For NaCl (rock salt), the task is to tune the pressure until the mean nearest-neighbour distance is 2.685 Å to within 0.005 Å. The calculations were done with PET-OMat-S+D3(BJ) in UPET. We can only run at 0, 1, 2, 3 and 4 GPa, which means the closest match among those is the best we can report.

The first setting tried is 0 GPa, which gives 2.789 Å.

The current value is too high, and pressure usually brings the atoms closer together. That makes 1 GPa the sensible next step. It gave 2.756 Å.

Drawing a straight line through the last two results puts the target at roughly 3.2 GPa. The closest available setting, 3 GPa, gives 2.707 Å.

The linear estimate from the last two runs is about 3.9 GPa. I used the nearest available setting, 4 GPa, and got 2.686 Å.

Good enough, as it's inside the tolerance, and the search ends there.

The table below gathers every run from the steps above, in chronological order.

| pressure (GPa) | mean nearest-neighbour distance (Å) |
|---|---|
| 0 | 2.789 |
| 1 | 2.756 |
| 3 | 2.707 |
| 4 | 2.686 |